**Which biaxial strain in the (001) plane gives NbVZnCdO7 (P1) the wanted band gap**

This entry tracks a search over biaxial strain in the (001) plane for NbVZnCdO7 (P1). The target is a band gap of 5.083 eV within 0.006 eV, and each run uses PBEsol0 in the unnamed plane-wave code. The geometries used here come from an earlier relaxation with PBE. We can run at -3, -2, -1 and 0 %, with nothing in between.

Run 1, at −2 %, comes out at 5.159 eV. That is too high, and one run does not show which way to move, so a second run goes at −1 %. It gives 5.121 eV. Drawing a straight line through the two latest results puts the target at about 0.0 %, so 0 % is used as the nearest available setting. Result: 5.085 eV. Close enough to 5.083 eV. Done after three runs.